To identify the strain along [100] under uniaxial stress giving a volume per atom of 31.20 Å³ (tolerance 0.01 Å³) for CdSe4S (Pmn2_1), we performed MACE-MPA-0+D3(BJ) calculations in MACE 0.3.16 at several settings. Runs are available at -1.6, -0.8, 0, +0.8 and +1.6 % and at no other settings.

Starting at 0 %, we obtain 31.30 Å³.
The current value is too high. As stretching a crystal usually gives it more volume, the appropriate next setting is -1.6 %, and this yields 31.20 Å³.
This lies within the tolerance, and the search ends here.